One at a time, 10 crystals that contain scandium are calculated with r2SCAN in VASP until one has a mean nearest-neighbour distance of 2.81 Å, within 0.04 Å.

Known in advance for every candidate is its mean atomic mass, given here.

```json
[
  {"candidate": "ScCr2", "structure": "P6_3/mmc", "mean atomic mass (u)": 49.6},
  {"candidate": "ScAg2", "structure": "I4/mmm", "mean atomic mass (u)": 86.9},
  {"candidate": "ScTaO4", "structure": "I-4m2", "mean atomic mass (u)": 48.3},
  {"candidate": "CsScNb2O7", "structure": "P4/mmm", "mean atomic mass (u)": 43.2},
  {"candidate": "ScTaSn2O6", "structure": "Amm2", "mean atomic mass (u)": 55.9},
  {"candidate": "ScInN2", "structure": "Pmc2_1", "mean atomic mass (u)": 46.9},
  {"candidate": "ScGa2InO6", "structure": "R3", "mean atomic mass (u)": 39.5},
  {"candidate": "ScCo5", "structure": "P6/mmm", "mean atomic mass (u)": 56.6},
  {"candidate": "Sc6GaTe2", "structure": "P-62m", "mean atomic mass (u)": 66.1},
  {"candidate": "Cs3ScBr6", "structure": "Fm-3m", "mean atomic mass (u)": 92.3}
]
```

Earlier results suggest a rule for crystals that contain scandium. Those with a higher mean atomic mass mostly show a larger mean nearest-neighbour distance, and the next candidate is picked accordingly.

The search starts with ScTaSn2O6, whose mean nearest-neighbour distance comes out at 1.99 Å.

Below the target, so the search moves to a higher mean atomic mass. Cs3ScBr6, with 92.3 u, gives 3.04 Å.

Linear estimate from the last two results: a mean atomic mass of about 84.3 u. The closest remaining candidate is ScAg2, at 86.9 u. It gives 2.91 Å.

Too high. The next candidate should have a lower mean atomic mass, so Sc6GaTe2 (66.1 u) is tried. It gives 2.88 Å.

Since the value is too high, ScCo5 is chosen for its lower mean atomic mass of 56.6 u. Its result is 2.45 Å.

The search has come to an end with no match for 2.81 Å. Judging by the results and the rule behind the search, the mean atomic mass ought to be between 56.6 u and 66.1 u. None of the untried candidates sits in that band. Of those tried, Sc6GaTe2 was nearest, with 2.88 Å.